# Selecting from crystals of two elements by longitudinal speed of sound

This search asks which of 10 crystals of two elements reaches a longitudinal speed of sound of 11.5 km/s, within 0.2 km/s. The longitudinal speed of sound is computed for a single candidate at each step, with MEAM in LAMMPS. The table below gives the known mean atomic mass of each candidate.

```
candidate   structure  mean atomic mass (u)
MnCo3            C2/m                    58
AlPt            P2_13                   111
MnFe6            C2/m                    56
Ni3Pd        P6_3/mmc                    71
Al3Co      Cu3Au type                    35
Si7C            P-43m                    26
Ni3Pd            Pmmm                    71
FeCo        CsCl type                    57
SiC            P6_3mc                    20
Cu5Pt            C2/m                    85
```

We let earlier results for crystals of two elements guide the choice. In those, the ones with a higher mean atomic mass mostly have a lower longitudinal speed of sound.

1. Our first calculation is for MnFe6, and it gives a longitudinal speed of sound of 5.9 km/s.
2. Too low. We move to SiC, whose mean atomic mass is lower at 20 u, and get 11.4 km/s.

That matches the target of 11.5 km/s, so this is the crystal we were looking for, found after two runs.